### Finding a target formation energy among crystals that contain lanthanum

The task is to find, among 14 crystals that contain lanthanum, a crystal with a formation energy of −2.67 eV/atom, within 0.10 eV/atom. We calculate the formation energy for one candidate after another, with WC in SIESTA. The table below summarizes the mean nearest-neighbour distance of each candidate, taken from earlier calculations.

```
candidate           mean nearest-neighbour distance (Å)
La3TiBi2O9 (Cmmm)                                  2.16
Ba2LaAsO6 (Fm-3m)                                  2.15
LaRhGe3 (I4mm)                                     2.59
La2Be3As4 (P-6m2)                                  2.37
Ba2LaPO6 (Fm-3m)                                   2.05
LaZn2GaAs (P4/nmm)                                 2.65
RbLaSn2S6 (P4/mmm)                                 2.72
Ba2LaSbO6 (C2/m)                                   2.20
La2TiBiO6 (P4/mmm)                                 2.17
NaLaSn2S6 (P4/mmm)                                 2.71
LaScTa2O8 (C222)                                   2.01
LaPb3 (Cu3Au type)                                 3.47
LaZn2SnAs (P4/nmm)                                 2.73
LaIn3 (Cu3Au type)                                 3.34
```

To choose among the candidates, we use a trend seen in earlier results for crystals that contain lanthanum: those with a larger mean nearest-neighbour distance mostly show a higher formation energy.

We begin with LaZn2SnAs, which gives −0.47 eV/atom.

That lies above the target, so we look for a smaller mean nearest-neighbour distance. The choice is LaScTa2O8, whose mean nearest-neighbour distance is 2.01 Å, and the result is −3.28 eV/atom.

The last two results give a linear estimate. The target should lie at a mean nearest-neighbour distance of about 2.17 Å. Among those left, La2TiBiO6 is closest at 2.17 Å. It yields −2.51 eV/atom.

A linear estimate gives a mean nearest-neighbour distance of about 2.14 Å. Among the remaining candidates, Ba2LaAsO6 comes closest at 2.15 Å. It gives −2.65 eV/atom.

That matches the target of −2.67 eV/atom, so this is the crystal we wanted, and the search is complete after four runs.